This search looked among 11 single layers for one with an in-plane Young's modulus of 30 N/m, within 4 N/m. Candidates were calculated one after another using PET-OMAD-S in UPET. The table below lists the mean nearest-neighbour distance of the candidates, taken from earlier calculations.

| candidate | mean nearest-neighbour distance (Å) |
|---|---|
| GaTlSeS | 2.5279 |
| Ga6TeSe2S3 | 2.4168 |
| PbPSe3 | 2.3805 |
| PbClF | 2.6807 |
| SnS | 2.5572 |
| NbWS4 | 2.4142 |
| Ga3In3Te3Se2S | 2.5809 |
| Al3BN4 | 1.6206 |
| WO2 | 2.0347 |
| HfBrN | 2.3600 |
| GeSnTeSe | 2.6909 |

In earlier results for single layers, those with a larger mean nearest-neighbour distance mostly had a lower in-plane Young's modulus, and this trend guided the search.

The search began with NbWS4, whose in-plane Young's modulus came out as 93 N/m. To bring the value down, a larger mean nearest-neighbour distance was needed. GeSnTeSe, with a mean nearest-neighbour distance of 2.6909 Å, came next and gave 32 N/m. This crystal satisfied the target within the tolerance, and no further candidates were checked.